This problem asks for the biaxial strain in the (001) plane that brings the minimum direct gap of Sr2HfTiO6 (I4/m) to 2.672 eV, within 0.008 eV. Each run is a PBE calculation in VASP. The settings for which runs can be made are limited to 0, +0.75, +1.5 and +2.25 %. Values between or beyond these cannot be calculated.

Starting at +1.5 %, the calculation gives 2.587 eV. This is below the target. To learn which way to go, a second run is made at +0.75 %, which gives 2.629 eV. A straight line through the last two runs reaches the target at about -0.02 %. The nearest available setting is 0 %, which gives 2.674 eV. This lies within the tolerance of the target value, and no further runs are needed.